This report covers a search among 8 crystals that contain scandium for an effective electron mass of 0.27 mₑ within 0.02 mₑ. Each candidate is calculated separately with vdW-DF-C09 in SIESTA 5.4.2. Relaxation of the structures had been done separately with PBE. Starting point: band gap per candidate, from earlier calculations.

```
candidate,band gap (eV)
BaSc2HfO6 (R32),2.776
Y3Sc4InN8 (Pm),0.433
La2YSc3O9 (P-3m1),2.600
LaYSc2O6 (R32),3.926
ScAlCu2O4 (P-3m1),1.833
NaSc3HgSbAs3 (R3m),0.332
BaSc2SnO6 (R32),1.117
NaSc3HgSb3As (R3m),0.345
```

For crystals that contain scandium, earlier results link a larger band gap to a mostly larger effective electron mass. The next candidate is chosen on that basis.

1. NaSc3HgSb3As is calculated first and gives 0.14 mₑ.
2. Below target. The next candidate, Y3Sc4InN8, has a larger band gap of 0.433 eV and returns 0.26 mₑ.

This crystal meets the target, and no further candidates need to be checked.